## Finding the pressure at which Ba2CaTeO6 (Fm-3m) attains a chosen band gap

I sought the pressure at which the band gap of Ba2CaTeO6 (Fm-3m) reaches 3.7 eV within 0.1 eV, using PBEsol calculations in FLEUR. Calculations can be carried out only at the following settings: 0, 3, 6 and 12 GPa.

The first run, at 0 GPa, gave 3.3 eV. My first run, at an end of the range of settings, fell short of the target. With every remaining setting on one side of it, I continued with 6 GPa and obtained 3.7 eV. This is close enough to 3.7 eV to fall within the tolerance, so no further runs were needed.